Crystals that contain silicon screened for a target Young's modulus

Among 9 crystals that contain silicon, one is sought with a Young's modulus of 329.2 GPa, within 10.0 GPa. Since each Young's modulus must be calculated with PBEsol in VASP 6.6.1, the candidates are taken one by one.

Values of the volume per atom from earlier calculations are available for all candidates and are listed below.

| candidate | structure | volume per atom (Å³) |
|---|---|---|
| Tl2SiF6 | Fm-3m | 16.457 |
| SiSn3O8 | Immm | 11.079 |
| SiGe2SnO8 | Pmmm | 9.897 |
| Si4GeSn | I-4m2 | 22.561 |
| ZrSiC2 | P4/mmm | 11.144 |
| Si5SnC6 | Pm | 11.184 |
| LuIn2Si | P4/mmm | 20.988 |
| Cr3Si | Fm-3m | 11.213 |
| Si3C | Cmcm | 14.677 |

Earlier results for crystals that contain silicon show that those with a larger volume per atom mostly have a lower Young's modulus. This guides the choice of the next candidate.

The calculation for Cr3Si, the first candidate, yields 247.3 GPa.

Since the value lies below the target, SiGe2SnO8 follows, with its smaller volume per atom of 9.897 Å³. It yields 322.5 GPa.

With this value the target of 329.2 GPa is met within the tolerance, and this crystal is taken as the one sought.